For AlAgS2 (P3m1), the volume per atom should be 18.366 Å³, within 0.080 Å³. Which biaxial strain in the (0001) plane gives this? PET-MAD-S 1.6 calculations in UPET are used to find out. We can run the calculation at -3, -1.5, 0, +1.5 and +3 % only.

Start at +3 %. The result is 19.134 Å³.

The current value is too high. Physics tells us that stretching a crystal usually gives it more volume. This points to 0 %, which gives 18.393 Å³. The value lies within the tolerance, so we stop.